The strain along a shortest lattice vector under uniaxial stress needed for a given minimum direct gap of Bi2Sb3AsTe5Se4 (single layer)

At which strain along a shortest lattice vector under uniaxial stress does the minimum direct gap of Bi2Sb3AsTe5Se4 (single layer) reach 0.68 eV, within 0.01 eV? Calculations with LDA in VASP 6.6.1 answer the question. Calculations are available only at -2.4, -1.2, 0, +1.2 and +2.4 %.

The search begins at −2.4 %, which gives 0.85 eV. At the first setting, which lies at the edge of the range, the value was too high. The search continues on the only side left, with −1.2 %, and the result is 0.78 eV. On a straight line through the last two runs, the target falls at roughly +0.5 %. The next run is therefore at 0 %, which gives 0.73 eV. By a linear estimate from the last two runs, the target lies at about +1.2 %. The closest setting that can be used is +1.2 %, and it gives 0.68 eV. This meets the target: at +1.2 % the value is 0.68 eV, close enough to 0.68 eV. The search took four runs.

For reference, the runs are summarized below in the order in which they were performed.

| strain (%) | minimum direct gap (eV) |
|---|---|
| −2.4 | 0.85 |
| −1.2 | 0.78 |
| 0 | 0.73 |
| 1.2 | 0.68 |